Which of 11 crystals that contain iodine has a minimum direct gap of 2.15 eV, within 0.06 eV? To answer this, candidates are calculated one after another with revPBE in FLEUR MaX-R8.1. All structures used here had first been relaxed with PBE.

The candidates and their known mean atomic masses are listed in the table.

```
candidate    structure  mean atomic mass (u)
LaI3            P6_3/m                129.90
Tl3I2Br          P-6m2                157.81
Cs2TeI6          Fm-3m                128.31
LiNiIO6           P312                 32.06
In3I2Br          P-6m2                113.03
Cs2HfI6          Fm-3m                133.97
AgI        zinc blende                117.39
Cs2SnI6          Fm-3m                127.33
Cs2PtI6          Fm-3m                135.81
CuI           wurtzite                 95.22
TlI        zinc blende                165.64
```

The choice was guided by earlier results for crystals that contain iodine, among which those with a higher mean atomic mass mostly also have a larger minimum direct gap.

The first candidate is Cs2PtI6, and its minimum direct gap comes out as 0.73 eV. Because this is too low, we move to a higher mean atomic mass and calculate TlI, whose mean atomic mass is 165.64 u. This gives 2.97 eV. A straight line through the last two results puts the target at a mean atomic mass of about 154.72 u. Of the remaining candidates, Tl3I2Br comes nearest (157.81 u), and it gives 2.13 eV. This crystal meets the target within the tolerance, which ended the search after three runs.